**The volume per atom of crystals of four elements and the search for a given value**

Among 14 crystals of four elements, I looked for one with a volume per atom of 25.584 Å³, within 0.600 Å³, calculating the volume per atom with PBE in VASP for one candidate at a time.

Below is the mean atomic mass of every candidate, which did not need to be calculated:

```
candidate     structure  mean atomic mass (u)
Mg6Al3BS12           Pm                    28
Zr2Mn3Fe3N2       P-4m2                    54
Mn2NiCuSb2          R3m                    79
Sr2MnFeO6        P4/mmm                    38
TiMo2SnS8          C2/m                    51
TmAl6Fe2Ge3      P6/mmm                    55
CaFe2AsP           I4mm                    52
BaCu2PBr           I4mm                    75
LiNiBrO6           P312                    27
Mg2Pb3SeS4          R3m                    88
Tm3Mn9Si2Sn3      P-62m                    83
MnCoNi2B4            Pm                    34
AlTlAsP            Pmm2                    84
SrTiAl2O6           R32                    29
```

Among crystals of four elements, a higher mean atomic mass has mostly gone together with a larger volume per atom in earlier results, and this guided the search. The first calculation, for BaCu2PBr, gave 24.849 Å³. To bring the value up, the next crystal needed a higher mean atomic mass. I took Mn2NiCuSb2, with 79 u, and the result was 18.108 Å³. This went against the rule of thumb: with Mn2NiCuSb2, the value moved further from the target. Evidently the mean atomic mass is not the only factor, and I continued. As the value was too low, I moved to AlTlAsP, whose mean atomic mass of 84 u is higher. It gave 25.765 Å³. This is the crystal sought. The search took three runs in total.